## A crystal with a target formation energy among crystals of space group Cm

I wanted to find, among 9 crystals of space group Cm, one with a formation energy of −1.825 eV/atom give or take 0.070 eV/atom. Each candidate was calculated in turn with PBEsol in VASP. From earlier calculations I already had the volume per atom of each candidate:

```
candidate	volume per atom (Å³)
TaNb2P3	15.52
InB4P5	13.61
Zr2Hf4CN5	11.65
Ge4Se3S5	20.21
Al5SbAs5P	23.42
ZrSn2Pb3O9	14.05
K2BrClO6	16.44
In3SbAs2	30.30
Ta2Nb2SbAs4P3	17.51
```

I chose the next candidate using a trend from earlier results: for crystals of space group Cm, a larger volume per atom mostly means a higher formation energy.

For Al5SbAs5P, my first candidate, the formation energy is −0.269 eV/atom.

With the value too high, the next candidate is Zr2Hf4CN5, with a smaller volume per atom (11.65 Å³). It yields −1.843 eV/atom.

This crystal is the one I was searching for.